### Identification of a crystal with a given bulk modulus among crystals that contain sodium

The question considered here is which of 10 crystals that contain sodium has a bulk modulus of 124.16 GPa, within 4.00 GPa. The bulk modulus is calculated for one candidate at a time with PET-OMAD-S in UPET.

For each of the candidates, the mean nearest-neighbour distance is already known from previous calculations and is shown below.

| candidate | structure | mean nearest-neighbour distance (Å) |
|---|---|---|
| NaLi3H4 | Pm-3m | 2.130 |
| Na2LiSb | P6_3mc | 2.911 |
| Na3Sb | P6_3/mmc | 3.106 |
| Na2HfMoO6 | R3 | 2.019 |
| Na2BrCl | P4/mmm | 2.890 |
| NaSc2HgTe4 | P4/mmm | 2.977 |
| NaLi2Rh3O6 | C2/m | 2.075 |
| NaAu2 | cubic Laves | 2.915 |
| NaMgAs | P4/nmm | 2.777 |
| Na2InAgP2 | P-4m2 | 2.759 |

Within crystals that contain sodium, earlier calculations show that a lower bulk modulus mostly accompanies a larger mean nearest-neighbour distance. Candidates are chosen with this in mind. The search begins with NaLi3H4. Its bulk modulus is calculated to be 39.13 GPa. A smaller mean nearest-neighbour distance is called for, as the last value was too low. For Na2HfMoO6, with a mean nearest-neighbour distance of 2.019 Å, the calculation gives 123.19 GPa. This crystal is the one sought, and the search concludes after two runs.